A screen of crystals that contain boron for a target estimated Vickers hardness

Using r2SCAN in VASP 6.6.1, we went through 11 crystals that contain boron one candidate at a time, looking for one with an estimated Vickers hardness of 13 GPa, within 1 GPa. We start from the formation energy values of the candidates, which earlier calculations have already provided.

```
candidate         formation energy (eV/atom)
AlB2PN2 (P3m1)                         -0.73
B4P3N (P-43m)                          -0.34
B2AsP (P-4m2)                          -0.28
GaB3N4 (P-43m)                         -0.84
In2BAsP2 (P3m1)                         0.04
B2SbAs (R3m)                            0.18
B4PN3 (P-43m)                          -0.63
BP (zinc blende)                       -0.49
GaBP2 (R3m)                            -0.23
InB3N4 (P-43m)                         -0.30
GaBP2 (P3m1)                           -0.22
```

Earlier results for crystals that contain boron show that those with a higher formation energy mostly have a lower estimated Vickers hardness, and we use this to guide the choice among them.

We begin with GaB3N4, whose estimated Vickers hardness comes out at 37 GPa.

Since the value is too high, the next candidate should have a higher formation energy. We chose GaBP2 (P3m1), with -0.22 eV/atom, and found 13 GPa.

The result falls within the tolerance, so this is the crystal the search was after.